Using PBEsol as run in Quantum ESPRESSO 7.5, calculations are performed for RbLiMgF4 (P4/mmm) at several values of the pressure until its lattice parameter c lies within 0.0300 Å of 6.3384 Å. Runs can be carried out only at 0, 2, 4 and 8 GPa, so the answer has to be found among these settings.

As a starting point, a run at 2 GPa yields 6.6824 Å.

So far the value is too high. Since pressure usually shortens the lattice parameters, the next setting should lie on the side that corrects this, and 8 GPa was chosen. It gave 6.3380 Å.

With this result the target of 6.3384 Å is met within the tolerance, and the search ends.

An interpolation between the calculated points suggests that the value of 6.3384 Å itself corresponds to about 7.99 GPa.